### Which of the crystals of space group P-3m1 that contain molybdenum has the wanted density of states near the Fermi level

Among 10 crystals of space group P-3m1 that contain molybdenum, we look for a density of states near the Fermi level of 0.820 states/eV per atom, within 0.020 states/eV per atom. Calculations with PBE in VASP test the candidates one after another. We start from earlier calculations. They give the following volume per atom for the candidates.

| candidate | volume per atom (Å³) |
|---|---|
| IrMo | 15.20 |
| GaMo4P2C | 14.17 |
| Ti4Mo2CN | 13.38 |
| Ti4Mo2BN | 13.63 |
| VMoC2 | 9.96 |
| NbMoN2 | 10.47 |
| FeMoP2 | 13.21 |
| Hf4Mo2BN | 16.05 |
| Ti2MoN3 | 9.76 |
| Zr4Mo2BN | 16.49 |

A rule from earlier results applies to crystals of space group P-3m1 that contain molybdenum. Those with a larger volume per atom mostly have a higher density of states near the Fermi level. So the volume per atom guides the choice. The search begins with FeMoP2. It gives 0.641 states/eV per atom. The value is below the target. Next is IrMo, with a larger volume per atom of 15.20 Å³. It gives 0.826 states/eV per atom. The result matches 0.820 states/eV per atom within the tolerance. The search among the crystals stops here.